**Crystals of space group P6_3/mmc that contain tantalum: locating a crystal with a chosen density**

We search 9 crystals of space group P6_3/mmc that contain tantalum for a density of 10.52 g/cm³. The tolerance is 0.20 g/cm³. Candidates are calculated one after the other with PBE in VASP. We already know the mean atomic mass of all candidates. The table shows it.

```
candidate  mean atomic mass (u)
Ta3Ag                       163
TaAs3                       101
YTaSe3                      101
TaGaMo3                     108
BaTa3                       170
Ta2Ru                       154
TaAu3P                      161
TaHO2                        53
NaTa2                       128
```

Earlier results for crystals of space group P6_3/mmc that contain tantalum show that a higher mean atomic mass mostly goes with a higher density. This guides the choice.

The search begins with TaHO2, which gives 9.52 g/cm³. Since this is too low, a crystal with a higher mean atomic mass is taken next: TaAs3, with a mean atomic mass of 101 u, which gives 8.89 g/cm³. Against expectation, TaAs3 moved the result away from the target. Mean atomic mass is only part of the picture. The search continues. Since the value is too low, we try TaGaMo3. Its mean atomic mass of 108 u is higher. The result is 9.70 g/cm³. Below the target, the search moves to a higher mean atomic mass and takes NaTa2 (128 u). This gives 10.43 g/cm³. This crystal matches the target of 10.52 g/cm³. No further candidates are needed.